The task is to find, among 10 crystals that contain lanthanum, one with a volume per atom of 17.8 Å³ ± 0.6 Å³. Candidates are calculated one after another with PBEsol+D3(BJ) in VASP.

The following table lists the candidates with their mean atomic mass, which is known beforehand.

\begin{tabular}{lrr}
\hline
candidate & structure & mean atomic mass (u) \\
\hline
LaI & NiAs type & 132.9 \\
LaTe & rock salt & 133.3 \\
LaRu2 & cubic Laves & 113.7 \\
LaHg & CsCl type & 169.8 \\
LaC2 & I4/mmm & 54.3 \\
LaIn & CsCl type & 126.9 \\
LaRh3B2 & P6/mmm & 78.2 \\
LaRh3C & Pm-3m & 91.9 \\
La2O3 & P6/mmm & 65.2 \\
LaBiSe2O & P4/nmm & 104.4 \\
\hline
\end{tabular}

The choice of candidates is guided by a trend seen in earlier results for crystals that contain lanthanum: where the mean atomic mass is higher, the volume per atom is mostly larger as well.

The first candidate is LaIn, with a volume per atom of 28.1 Å³.

The value is too high, so the search turns to a lower mean atomic mass: LaRh3B2, at 78.2 u, gives 13.0 Å³.

The straight line through the two latest results reaches the target at a mean atomic mass near 93.7 u, so LaRh3C, at 91.9 u the nearest remaining choice, is calculated next. It gives 14.4 Å³.

Because the last result falls short of the target, LaRu2 is taken next for its higher mean atomic mass of 113.7 u. Its result is 17.7 Å³.

With this the search is complete. This crystal meets the target of 17.8 Å³ within the tolerance.